The goal is a minimum direct gap of 0.87 eV for ZrSiC2 (P6_3mc), within 0.01 eV, by adjusting the biaxial strain in the (0001) plane. The runs below were done with PBE in SIESTA. Runs can be set up at -0.75, 0, +0.75 and +1.5 %, but not at any setting other than these.

The first calculation is at 0 % and yields 0.90 eV.
This is too high. One run does not show which direction to move in, so the second run is at −0.75 %, giving 0.87 eV.
That counts as a match for the target, and the search is finished after two runs.